# Target elastic constant C11: a search over crystals that contain titanium

We searched 13 crystals that contain titanium for an elastic constant C11 of 136.7 GPa within 2.0 GPa, calculating one candidate at a time with PBE+D3(BJ) in VASP 6.6.1.

Earlier calculations give the mean nearest-neighbour distance of each candidate:

```
candidate,mean nearest-neighbour distance (Å)
TiSnS4 (P3m1),2.50
TiSeS (P-3m1),2.47
TiTeSe (P3m1),2.61
TiMoS4 (P-6m2),2.41
TiSnSe4 (P3m1),2.64
TiPBr (P3m1),2.48
Ti2SeS3 (P3m1),2.43
TiS2 (Fd-3m),2.41
TiS2 (CdI2 type),2.41
TiS2 (P6_3mc),2.41
TiSnSeS3 (P3m1),2.52
ZrTiSe4 (P-3m1),2.62
TiAsCl (P3m1),2.50
```

Following earlier results for crystals that contain titanium, in which a larger mean nearest-neighbour distance mostly came with a lower elastic constant C11, the choice is made accordingly. We start with TiS2 (CdI2 type), which gives 147.4 GPa. Since the value is too high, we pick TiSeS with its larger mean nearest-neighbour distance (2.47 Å) and obtain 131.5 GPa. A straight line through the last two results puts the target at a mean nearest-neighbour distance of about 2.45 Å. Closest among those left is Ti2SeS3 (2.43 Å), which gives 136.9 GPa. The result is within tolerance, so this is the crystal sought, and the search ends after three runs.